**Screening crystals that contain yttrium by band gap**

Target: a band gap of 1.44 eV, within 0.20 eV, among 9 crystals that contain yttrium. Candidates were calculated one by one with AM05 in SIESTA. Previous calculations provide the mean nearest-neighbour distance for every candidate, listed below.

<table>
<tr><th>candidate</th><th>mean nearest-neighbour distance (Å)</th></tr>
<tr><td>YCu (CsCl type)</td><td>2.9493</td></tr>
<tr><td>YScAlN3 (P3m1)</td><td>2.2136</td></tr>
<tr><td>YGaN2 (P3m1)</td><td>2.0512</td></tr>
<tr><td>YTaO4 (P2/c)</td><td>1.9749</td></tr>
<tr><td>YScInN3 (P3m1)</td><td>2.3127</td></tr>
<tr><td>Y2Hf2O7 (C2/m)</td><td>2.0083</td></tr>
<tr><td>YHf2InO7 (C2)</td><td>2.0035</td></tr>
<tr><td>YScGaN3 (P3m1)</td><td>2.2446</td></tr>
<tr><td>YTlSe2 (R-3m)</td><td>2.9698</td></tr>
</table>

Among earlier results for crystals that contain yttrium, those with a larger mean nearest-neighbour distance mostly have a smaller band gap, which guides the choice here.

First up is Y2Hf2O7: its band gap comes out at 4.55 eV. The result is above the target, so we moved to YCu, whose mean nearest-neighbour distance is larger at 2.9493 Å. It gives 0.00 eV. Since the value falls short, we chose YScInN3, with a smaller mean nearest-neighbour distance of 2.3127 Å, and obtained 1.09 eV. Linearly, the target should lie at a mean nearest-neighbour distance of about 2.1083 Å. The nearest remaining crystal is YGaN2 (2.0512 Å), which gives 1.40 eV. This meets the target of 1.44 eV, so it is the crystal in question.